For Na2Te (antifluorite), the question is which strain along [001] under uniaxial stress gives a mean nearest-neighbour distance of 3.133 Å, within 0.001 Å. Calculations with PBEsol, run in Quantum ESPRESSO 7.5, are used to answer it. The runs were limited to -3, -2, -1 and 0 %, and any answer has to be chosen from among these settings.

We begin at -1 %, where the calculation gives 3.137 Å.

Because stretching a crystal usually moves its atoms apart, a result that is too high tells us which side to search on. The next run uses -3 % and gives 3.128 Å.

A straight line through the last two runs reaches the target at about -1.9 %. The nearest available setting is -2 %, which gives 3.132 Å.

This meets the target within the tolerance, and the search stops after three runs.